**Search over strain along [1-100] under uniaxial stress for a target volume per atom of LiTaO3 (R-3c)**

The aim is a volume per atom of 10.91 Å³ for LiTaO3 (R-3c), within 0.01 Å³, and the strain along [1-100] under uniaxial stress needed for it is determined by calculation (SevenNet-l3i5, SevenNet 0.13.0). Calculations can be carried out only at the following settings: -2.25, -1.5, -0.75 and 0 %.

A first run was made at 0 %, giving 10.99 Å³. The result so far is too high. Given that stretching a crystal usually gives it more volume, the appropriate next setting is −0.75 %, and the value obtained with it is 10.95 Å³. A straight line through the last two runs reaches the target at about −1.50 %. The nearest available setting, −1.5 %, was run next and gave 10.91 Å³. The value is accepted, since it falls within the tolerance of the target. The search ends after three runs.